## Crystals of space group P-6m2: selection by maximum zone-centre phonon frequency without LO shift

Question: which of 10 crystals of space group P-6m2 has a maximum zone-centre phonon frequency without LO shift of 643.6 cm⁻¹, within 20.0 cm⁻¹? The maximum zone-centre phonon frequency without LO shift is calculated with PBE in the unnamed code, one candidate at a time. Values of the volume per atom from earlier calculations are given for each candidate in the table below.

```
candidate    volume per atom (Å³)
Hf2Pb2P3Cl3                  23.1
HfVN2                        10.2
Co2SeS                       13.6
ZrTaN2                       11.3
SiGe                         22.0
Zr2Pb2P3Cl3                  23.1
TiWSi2                       15.0
Ni2SeS                       14.5
Ti2Pb2P3Cl3                  21.3
TiNbC2                       11.2
```

For crystals of space group P-6m2, earlier results indicate that the maximum zone-centre phonon frequency without LO shift is mostly lower when the volume per atom is larger. This is used to select candidates.

1. The search begins with SiGe, for which the calculated maximum zone-centre phonon frequency without LO shift is 468.7 cm⁻¹.
2. Below target, so the next choice is TiWSi2, with a smaller volume per atom of 15.0 Å³. It yields 412.2 cm⁻¹.
3. With TiWSi2, the result moved away from the target instead of toward it. The volume per atom alone does not decide, and the search is continued. Since the result falls short of the target, the search turns to HfVN2, whose volume per atom is smaller, at 10.2 Å³. Its result is 640.9 cm⁻¹.

This is within the tolerance of the target, so this crystal is the one sought.